**Tuning the volume per atom of Ge2TeS (Cm) by biaxial strain in the (100) plane**

For Ge2TeS (Cm), the aim is a volume per atom of 22.91 Å³ within 0.02 Å³, reached by varying the biaxial strain in the (100) plane. The runs use PBEsol in VASP. Calculations are available only at the settings 0, +0.5, +1 and +1.5 %.

The first run, at 0 %, gives 22.80 Å³. Physical reasoning fixes the next step. The present value is too low, and stretching a crystal usually gives it more volume, so the search continues with +1 %, giving 23.01 Å³. By a linear estimate through the last two points, the target lies at about +0.52 %. The next run therefore uses +0.5 % and gives 22.91 Å³. The target of 22.91 Å³ is thereby met within the tolerance, and the search ends after three runs.